Our goal is a crystal with a minimum direct gap of 2.359 eV, allowing 0.100 eV either way. There are 10 crystals of two elements to choose from, and each calculation, done with r2SCAN+D3(BJ) in GPAW 26.7.0, covers one of them. All crystal structures were first relaxed with PBEsol, and the calculations were then done on those structures.

We already know the mean atomic mass of every candidate, as listed below.

\begin{tabular}{lr}
\hline
candidate & mean atomic mass (u) \\
\hline
AlN (wurtzite) & 20.49 \\
B2Te5 (I4/m) & 94.23 \\
Ga2O3 (C2/m) & 37.49 \\
Cs2S3 (Cmc2\_1) & 72.40 \\
SnO2 (P3\_221) & 50.24 \\
GaN (wurtzite) & 41.87 \\
HgF2 (fluorite) & 79.53 \\
AlP (wurtzite) & 28.98 \\
CsBr (CsCl type) & 106.41 \\
Al2O3 (C2/m) & 20.39 \\
\hline
\end{tabular}

To choose the next candidate, we use a trend from earlier results for crystals of two elements: where the mean atomic mass is higher, the minimum direct gap is mostly smaller. Starting with Al2O3, we get 5.836 eV. That's above the target. Next is HgF2, whose mean atomic mass is higher at 79.53 u, and it gives 1.676 eV. A straight line through the last two results puts the target at a mean atomic mass of about 69.82 u. Of the remaining candidates, Cs2S3 comes nearest (72.40 u), and it gives 1.725 eV. Being below the target, the result points to a lower mean atomic mass. For SnO2 (mean atomic mass 50.24 u), the calculation gave 2.337 eV. This crystal meets the target, and we have found it after four runs.